### Memo: minimum direct gap requirement and candidate selection among crystals that contain gallium

Question: which of 15 crystals that contain gallium has a minimum direct gap of 0.328 eV, within 0.080 eV? The minimum direct gap is calculated for one candidate at a time with PBEsol+D3 in GPAW.

The table below lists the volume per atom of each candidate, taken from earlier calculations.

| candidate | volume per atom (Å³) |
|---|---|
| MgAlGaSe4 (I-4) | 24.203 |
| ZnAlGaSe4 (I-4) | 22.845 |
| GaAlP2 (P-4m2) | 20.282 |
| Al2GaP3 (P3m1) | 20.271 |
| GaInSe2 (R3m) | 25.551 |
| AlGaSbAs (R3m) | 25.350 |
| GaIn2P3 (Imm2) | 23.249 |
| Ga3InSe4 (P3m1) | 24.616 |
| GaAs (zinc blende) | 22.635 |
| Ga6AsP5 (P3m1) | 20.687 |
| AlGa2As2P (Imm2) | 21.804 |
| GaN (wurtzite) | 11.696 |
| AlGa2N3 (Cm) | 11.273 |
| Ga2TeSe (P3m1) | 26.264 |
| Ga3AlAs4 (P3m1) | 22.641 |

As earlier results for crystals that contain gallium show, a larger volume per atom usually means a smaller minimum direct gap. Candidates are chosen with this in mind.

A first calculation for AlGaSbAs returns 0.483 eV. With the result too high, the search moves to Ga2TeSe, whose volume per atom is 26.264 Å³, a larger value. It yields 0.266 eV. That matches the target of 0.328 eV, and the search ends after two runs.